Search among crystals of space group Cmcm for a wanted density

The task was to find which of 15 crystals of space group Cmcm had a density of 7.4 g/cm³, within 0.2 g/cm³. The density was calculated with r2SCAN in VASP for one candidate at a time. The table below gives the mean atomic mass of every candidate, which was known beforehand.

| candidate | mean atomic mass (u) |
|---|---|
| ZrNi | 75 |
| K2AgAs | 65 |
| Al2Ga | 41 |
| Cu | 64 |
| TiHS2 | 28 |
| Na9Ga4 | 37 |
| BiSbSe4 | 108 |
| MgAl2Cu | 35 |
| MgZnAg | 66 |
| InSb | 118 |
| SrSnO3 | 51 |
| BaSrHf2O6 | 68 |
| BaSO4 | 39 |
| MgSiO3 | 20 |
| K2NiAs2 | 57 |

The choice of the next candidate followed earlier results for crystals of space group Cmcm, in which a higher mean atomic mass was mostly accompanied by a higher density.

The search began with SrSnO3. Its density was calculated as 6.3 g/cm³. Because the last result was too low, MgZnAg, with a higher mean atomic mass of 66 u, was calculated next and gave 6.2 g/cm³. MgZnAg did not follow the rule of thumb, and its result ended further from the target. The mean atomic mass therefore did not fully decide the outcome, and we carried on. Since the value was too low, the next candidate had a higher mean atomic mass. This was ZrNi, with a mean atomic mass of 75 u, and it gave 7.5 g/cm³. This was the crystal in question, found after three runs.